Matching a required minimum direct gap within crystals of two elements

This section searches 13 crystals of two elements for a minimum direct gap of 5.454 eV, with a tolerance of 0.200 eV. Each candidate is calculated in turn with PBE0@PBE using GPAW. All calculations start from structures relaxed beforehand with PBE. The table below lists each candidate together with its mean atomic mass, which is known beforehand.

| candidate | structure | mean atomic mass (u) |
|---|---|---|
| Nb2O5 | Cmmm | 38.0 |
| SiO2 | P6_222 | 20.0 |
| BeS | zinc blende | 20.5 |
| LiCl | zinc blende | 21.2 |
| GaN | zinc blende | 41.9 |
| SiO2 | P6_3/mmc | 20.0 |
| ZnF2 | rutile | 34.5 |
| GeF2 | Pnma | 36.9 |
| Au2S | Pn-3m | 142.0 |
| NaC | I4_1/acd | 17.5 |
| SiO2 | P6_322 | 20.0 |
| SnC7 | P-43m | 25.3 |
| MgF2 | Pbcn | 20.8 |

Among crystals of two elements, a higher mean atomic mass mostly goes with a smaller value of minimum direct gap, according to earlier results. The search makes use of this.

The search starts with Nb2O5, whose minimum direct gap comes out as 4.688 eV. This result is too low, so the next candidate has a lower mean atomic mass: SnC7, with 25.3 u. It gives 3.113 eV. The value for SnC7 departs from the expected trend and moves away from the target. This shows that the mean atomic mass is not the sole influence. The search continues. Because the result is too low, NaC is calculated next. Its mean atomic mass of 17.5 u is lower, and it yields 5.498 eV. The crystal therefore meets the requirement, and no further candidate is examined.